## Screening crystals of three elements for a chosen bulk modulus

Which of 17 crystals of three elements has a bulk modulus of 69.95 GPa, within 4.00 GPa? We calculate the bulk modulus one candidate at a time with SevenNet-0+D3(BJ) in SevenNet. Earlier calculations give the volume per atom of each candidate. They are listed below.

| candidate | volume per atom (Å³) |
|---|---|
| BaSeS (Cc) | 30.87 |
| WMo3S8 (Pmm2) | 17.11 |
| MgCdS2 (R3m) | 23.69 |
| Al3As2P (I-4m2) | 21.87 |
| AlIn4P5 (R3m) | 24.37 |
| LiBS2 (I-42d) | 14.59 |
| Ga5InTe6 (Cm) | 30.37 |
| Y2InN3 (Immm) | 13.97 |
| NbTlO4 (P2/c) | 12.93 |
| HfSnCl8 (P2) | 26.53 |
| TaBi3O7 (P-1) | 14.79 |
| InAsO4 (P3_121) | 15.00 |
| Zn6Te5Se (C2) | 27.23 |
| Bi3AsO7 (P-1) | 14.13 |
| GaInS2 (P-6m2) | 23.70 |
| GaInSe2 (P-6m2) | 27.31 |
| ZnIn2Se4 (Ama2) | 26.78 |

We use a trend from earlier results for crystals of three elements: where the volume per atom is larger, the bulk modulus is mostly lower.

1. For GaInS2, the first candidate, the bulk modulus is 37.05 GPa.
2. Too low. Next is WMo3S8, whose volume per atom is smaller, at 17.11 Å³. The result is 71.60 GPa.

WMo3S8 gives 71.60 GPa, close enough to 69.95 GPa. Total: two runs.